# Adjustment of biaxial strain in the (010) plane to reach a specified mean nearest-neighbour distance for TaWMo2Se8 (Pmm2)

This search addresses the biaxial strain in the (010) plane at which TaWMo2Se8 (Pmm2) attains a mean nearest-neighbour distance of 2.5560 Å (tolerance 0.0010 Å), using VASP at the PBE+D3(BJ) level. Runs could be performed at -2.4, -1.2, 0, +1.2 and +2.4 % only.

At 0 %, a value of 2.5418 Å is obtained. Because stretching a crystal usually moves its atoms apart and the current value was too low, +2.4 % was chosen for the next run, giving 2.5566 Å.

The target of 2.5560 Å is thus met within the tolerance, and no further runs were required. If the runs are interpolated, exactly 2.5560 Å is reached at about +2.30 %.